**A target longitudinal speed of sound among crystals that contain barium**

Search among 8 crystals that contain barium for a longitudinal speed of sound of 4.97 km/s, within 0.10 km/s. Each candidate is calculated separately with PBEsol, using the unnamed code.

Previous calculations provide the mean nearest-neighbour distance of all candidates. They are collected in the following table.

| candidate | mean nearest-neighbour distance (Å) |
|---|---|
| Ba5SeS4 (C2/m) | 3.165 |
| Ba3Y2O6 (I4/mmm) | 2.275 |
| Ba2SrO3 (Cmcm) | 2.604 |
| BaNa2CdSb2 (Pmc2_1) | 3.123 |
| Ba3Bi2O6 (I4/mmm) | 2.306 |
| Ba2TiPbO6 (P4/mmm) | 2.173 |
| Ba4Cl3F5 (Pm) | 2.682 |
| Ba3TiSn2O9 (P-3m1) | 2.181 |

Among crystals that contain barium, a larger mean nearest-neighbour distance has mostly gone with a lower longitudinal speed of sound in earlier results. The search uses this as a guide.

The search begins with Ba2SrO3, which gives 4.52 km/s. Too low. Next is a crystal with a smaller mean nearest-neighbour distance, namely Ba3Bi2O6 (2.306 Å), which gives 4.07 km/s. The result for Ba3Bi2O6 moved away from the target, against the rule of thumb. The mean nearest-neighbour distance is therefore not all that counts. The search continues. To raise the result, Ba2TiPbO6 is taken next, with a smaller mean nearest-neighbour distance of 2.173 Å. It gives 5.91 km/s. Linear estimate: mean nearest-neighbour distance about 2.241 Å. Nearest remaining candidate: Ba3Y2O6, 2.275 Å. Result: 4.96 km/s. The tolerance is met, and the search ends with this crystal.